At what strain along [100] under uniaxial stress does the volume per atom of W3Mo (P2/m) come to 15.68 Å³? A result within 0.01 Å³ is accepted, and each run is made with PBEsol in VASP. Only a limited set of settings is available for the calculations, namely -1.5, -0.75, 0, +0.75 and +1.5 %.

The search is begun at 0 %, where 15.63 Å³ is found. The next setting is fixed by the observation that stretching a crystal usually gives it more volume. As the present value is too low, the run is made at +1.5 %. It gives 15.73 Å³. The linear estimate from the last two runs is about +0.75 %. Since +0.75 % is the nearest available setting, it is chosen, and it gives 15.68 Å³. This is within the tolerance, and the search is ended.